Which of these 11 crystals of three elements has a density of 7.347 g/cm³, within 0.200 g/cm³? Each candidate is calculated in turn, with PET-OMat-S in UPET 0.3.1.

The mean atomic mass is known for all of them. It is listed below.

```
candidate  structure  mean atomic mass (u)
Ti2Al6Mo        C222                 39.29
FeCoSi4         R-3m                 37.85
Cd3PbS4         Cmmm                 84.08
Cu5AuCl6          R3                 60.62
Ta3Nb4W         Pmmm                137.29
GaIn2P3         Imm2                 65.38
Pb2SeS        Pmn2_1                131.36
YCdGe       P6_3/mmc                 91.32
Zr6CN5          P2/m                 52.45
K3NaAu8         P3m1                143.00
Sr3Ru2S7        C2/m                 57.45
```

Earlier data on crystals of three elements help here. Those with a higher mean atomic mass tend to have a higher density. So the mean atomic mass points to the next candidate. First candidate: Ti2Al6Mo, giving 3.998 g/cm³. The result is below the target. So the next pick is Cd3PbS4, with a higher mean atomic mass of 84.08 u. It gives 6.242 g/cm³. The last result is too low. So a crystal with a higher mean atomic mass is next: Pb2SeS, with 131.36 u. It gives 7.606 g/cm³. The last result is too high. So a crystal with a lower mean atomic mass is next: YCdGe, with 91.32 u. It gives 6.744 g/cm³. After four runs, no crystal was found. The wanted crystal should have a mean atomic mass from 91.32 u to 131.36 u. This follows from the results and from the rule that guided the search. None of the remaining candidates falls in that window. The nearest value came from Pb2SeS: 7.606 g/cm³.